Finding the biaxial strain in the (001) plane that brings Ta2NbVO10 (Pm) to a chosen mean nearest-neighbour distance

This search asks which biaxial strain in the (001) plane gives Ta2NbVO10 (Pm) a mean nearest-neighbour distance of 1.861 Å, to within 0.001 Å. Each step is a PET-OMat-S calculation in UPET. Only the settings -2.4, -1.6, -0.8 and 0 % are available for calculation.

The first run, at 0 %, gives 1.854 Å. The search starts at an extreme setting, and the value there is too low. That leaves only one direction to go. Setting -0.8 % comes next and yields 1.857 Å. Fitting a straight line to the last two runs, we expect the target at about -1.87 %. The run at -1.6 %, the nearest setting, returns 1.861 Å. This one is within the tolerance, and the search finishes.